The search looks among 14 crystals of space group C2/m for one with a minimum direct gap of 2.906 eV, within 0.200 eV. Each candidate is calculated in turn with PBEsol+D3(BJ) in GPAW. The calculations used structures relaxed beforehand with PBE+D3(BJ). The mean atomic mass is already available for each candidate. It is shown in the table.

```
candidate     mean atomic mass (u)
InAuCl4                       75.6
CaMg2Cl6                      33.5
SbBr3                         90.4
Bi2Sb4Te3Se6                 117.4
As2Se3                        77.4
CdPTe3                       105.2
SbSeS                         77.6
MgZnBr4                       68.2
Cd2HgCl6                      70.9
LiBiCl4                       59.6
Sb2S3                         67.9
InS                           73.4
Li2P3                         21.4
Mg2ZnCl6                      36.3
```

Earlier results for crystals of space group C2/m show that those with a higher mean atomic mass mostly have a smaller minimum direct gap. This trend guided the choice of candidates. The search begins with SbBr3, which gives 2.122 eV. The result is too low. The next crystal, As2Se3, has a lower mean atomic mass of 77.4 u. It yields 0.584 eV. As2Se3 does not follow the rule of thumb. Its result lies further from the target. Other factors besides the mean atomic mass play a part. The search continues. Since the result is too low, Mg2ZnCl6 is chosen next for its lower mean atomic mass of 36.3 u. Its calculated value is 4.461 eV. From the last two results, a linear estimate gives a mean atomic mass of about 52.8 u. The next candidate is LiBiCl4, with 59.6 u. It gives 2.935 eV. This crystal is the one sought. The search needed four runs in total.